Search among crystals that contain gallium for a target effective electron mass

Among 10 crystals that contain gallium, one with an effective electron mass of 0.172 mₑ (tolerance 0.004 mₑ) is sought. Each candidate is calculated in turn at the PBE+D3(BJ) level in the unnamed plane-wave code.

Values of band gap for each candidate, from earlier calculations, are listed below.

| candidate | band gap (eV) |
|---|---|
| GaSe (P6_3mc) | 0.8 |
| Ga9In3TeSe2S9 (P31m) | 1.0 |
| GaInS2 (P-6m2) | 1.0 |
| Ga3InSe4 (P2_1/m) | 0.6 |
| Ga6Se5S (Cm) | 0.9 |
| GaInSe2 (R3m) | 0.3 |
| GaCuCl4 (P2/m) | 0.7 |
| GaIn3Se4 (Cm) | 0.3 |
| Ga8Se7S (Cm) | 0.9 |
| GaInSeS (R3m) | 0.7 |

In earlier results for crystals that contain gallium, band gap and effective electron mass mostly increase together. Candidates are chosen accordingly.

Starting with Ga8Se7S, the result is 0.125 mₑ. Since the value is below the target, Ga9In3TeSe2S9 is chosen next for its larger band gap of 1.0 eV. It yields 0.171 mₑ. This crystal is the one sought, and the search ends.